**Search of crystals of two elements for a target transverse speed of sound**

Which of 11 crystals of two elements has a transverse speed of sound of 2.205 km/s within 0.100 km/s? Candidates are calculated one at a time with PBEsol in SIESTA 5.4.2.

The table below gives the mean atomic mass of every candidate, which is known beforehand.

| candidate | structure | mean atomic mass (u) |
|---|---|---|
| AlNi | R-3m | 42.8 |
| ScN | NiAs type | 29.5 |
| SrSi2 | P4_132 | 47.9 |
| SnS | rock salt | 75.4 |
| TaB2 | P6/mmm | 67.5 |
| SrTe | rock salt | 107.6 |
| KBr | CsCl type | 59.5 |
| AlN | zinc blende | 20.5 |
| NiAu3 | Cu3Au type | 162.4 |
| VRu | Imma | 76.0 |
| LaMg3 | Fm-3m | 53.0 |

Among crystals of two elements, mean atomic mass and transverse speed of sound mostly move in opposite directions in earlier results: a higher mean atomic mass goes with a lower transverse speed of sound. The search uses this.

Candidate 1: TaB2. Result: 4.139 km/s. To bring the value down, a crystal with a higher mean atomic mass is taken: SrTe, at 107.6 u. Its result is 2.169 km/s. The target of 2.205 km/s is met by this crystal, and the search stops here.